Screening of elemental crystals by Debye temperature

Of 12 elemental crystals, the one whose Debye temperature equals 511.4 K to within 20.0 K is to be identified. Calculations are done singly, with AM05 using VASP 6.6.1. The table below lists the volume per atom of the candidates, taken from previous calculations.

\begin{tabular}{lr}
\hline
candidate & volume per atom (Å³) \\
\hline
Si (diamond) & 20.1 \\
Ru (fcc) & 13.3 \\
Ge (diamond) & 23.2 \\
Pt (fcc) & 14.9 \\
Ti (fcc) & 16.7 \\
Fe (fcc) & 9.8 \\
Rh (fcc) & 13.4 \\
Ti (P6/mmm) & 16.4 \\
Sr (hcp) & 53.8 \\
Co (hcp) & 10.3 \\
Hf (P6/mmm) & 21.3 \\
Ge (P4\_32\_12) & 20.7 \\
\hline
\end{tabular}

For elemental crystals, previous results indicate that the Debye temperature is mostly lower when the volume per atom is larger. This is used to order the candidates.

The search began with Pt. Its Debye temperature came out as 244.1 K. The value lies below the target. The next calculation was for Fe, which has a smaller volume per atom (9.8 Å³), and the result was 693.5 K. Drawing a straight line through the previous two results pointed to a volume per atom of about 11.9 Å³. Among those left, Ru (13.3 Å³) was closest. Its result was 559.5 K. The straight line through the two latest results met the target at a volume per atom of about 14.6 Å³, and Rh, at 13.4 Å³, was the nearest candidate left. It gave 523.0 K. The result matches the target of 511.4 K, so this is the crystal that was looked for. The search took four runs.